We search 10 crystals that contain rubidium for a crystal whose minimum direct gap is 2.224 eV to within 0.200 eV. Each candidate is calculated separately with PBEsol, using GPAW. From earlier calculations we already know the formation energy of every candidate, as the following table shows.

```
candidate         structure  formation energy (eV/atom)
RbKMg2F6             P4/mmm                       −3.27
RbGeBr3    cubic perovskite                       −1.23
Rb2LuAgI6             Fm-3m                       −1.33
RbYSeO                 Pmm2                       −1.98
RbKCd2F6             P4/mmm                       −2.41
RbSr2AsI2             P-6m2                       −1.47
Rb2SnCl6              Fm-3m                       −1.57
RbK5Br6                C2/m                       −1.86
Rb6Br5Cl               C2/m                       −1.86
RbBr              rock salt                       −1.87
```

The choice is guided by earlier results for crystals that contain rubidium, in which a higher formation energy mostly goes with a smaller minimum direct gap. The search begins with Rb2SnCl6, for which the minimum direct gap is 2.438 eV. Since the result is above the target, the next candidate should have a higher formation energy. We choose Rb2LuAgI6 (−1.33 eV/atom), which gives 2.154 eV. This matches the target of 2.224 eV within the tolerance, so this crystal is the one we were looking for, found after two runs.